This section describes a search among 16 crystals that contain gallium for a band gap of 0.68 eV (tolerance 0.10 eV). Candidates were calculated sequentially with SCAN in VASP. Prior to these calculations, the geometries were optimised with PBE. The mean atomic mass of each candidate is already known and is listed below.

\begin{tabular}{lrr}
\hline
candidate & structure & mean atomic mass (u) \\
\hline
GaN & wurtzite & 41.9 \\
GaAlP2 & R3m & 39.7 \\
Sc4GaN5 & I4/mmm & 32.0 \\
AlGa3Sb2As2 & R3m & 78.7 \\
Y2GaH9 & P-3m1 & 21.4 \\
Ga2S3 & Cc & 47.1 \\
ScGaO3 & R3c & 32.5 \\
GaAlN2 & Pmc2\_1 & 31.2 \\
GaInN2 & Pmc2\_1 & 53.1 \\
GaIn3N4 & P6\_3mc & 58.8 \\
Al2GaH9 & P-3m1 & 11.1 \\
Ga3In4As7 & R3m & 85.2 \\
Ga3BSb4 & R3m & 88.4 \\
ScTaAlGaSi2 & C2 & 63.1 \\
Sc7GaN8 & P2/m & 31.0 \\
GaIn3Sb3N & Pmm2 & 99.2 \\
\hline
\end{tabular}

Earlier results for crystals that contain gallium show that those with a higher mean atomic mass mostly have a smaller band gap, and this trend was used to guide the choice of candidates.

Starting with Sc4GaN5, the calculated band gap is 0.56 eV. As the result falls short of the target, we turned to Sc7GaN8, whose mean atomic mass is lower (31.0 u). The calculated value is 0.63 eV. This is the crystal sought, identified after two runs.